To identify a crystal with a maximum zone-centre phonon frequency without LO shift of 240.8 cm⁻¹ (tolerance 20.0 cm⁻¹) among 11 crystals of three elements, MACE-MPA-0 calculations were run in MACE 0.3.16 for one candidate at a time. For all candidates, the mean atomic mass had been determined previously. The values are listed below.

| candidate | structure | mean atomic mass (u) |
|---|---|---|
| In3Sb2As | Imm2 | 110.48 |
| Au2GeO2 | C2/c | 99.71 |
| Ta3Nb3Ga2 | Pmm2 | 120.13 |
| Hg2SeS | P3m1 | 128.05 |
| Sr4Bi2O | I4/mmm | 112.06 |
| Ca4Bi2O | I4/mmm | 84.90 |
| MgTa2O6 | C2/m | 53.58 |
| MgSnN2 | P3m1 | 42.76 |
| LiZnGe | P6_3mc | 48.32 |
| Lu2HgO4 | I4/mmm | 87.79 |
| TiVMn | Imma | 51.25 |

Candidates were selected using the trend found earlier for crystals of three elements: a higher mean atomic mass mostly came with a lower maximum zone-centre phonon frequency without LO shift. A first calculation for Lu2HgO4 yielded a maximum zone-centre phonon frequency without LO shift of 698.0 cm⁻¹. Since the value exceeded the target, the next candidate had a higher mean atomic mass. This was Hg2SeS (128.05 u), which gave 219.3 cm⁻¹. According to a linear estimate, the target corresponded to a mean atomic mass of about 126.24 u. The next candidate was Ta3Nb3Ga2 (120.13 u), which gave 115.7 cm⁻¹. Contrary to the expected trend, Ta3Nb3Ga2 gave a value further from the target, which showed that the mean atomic mass was not the sole factor. The search was continued. The next candidate, Au2GeO2, was chosen for its lower mean atomic mass of 99.71 u, because the previous value was too low. It gave 407.3 cm⁻¹. Fitting a straight line to the last two points gave a mean atomic mass of roughly 111.37 u for the target. The candidate nearest to this, Sr4Bi2O (112.06 u), gave 241.8 cm⁻¹. With this result, the crystal that was looked for had been found.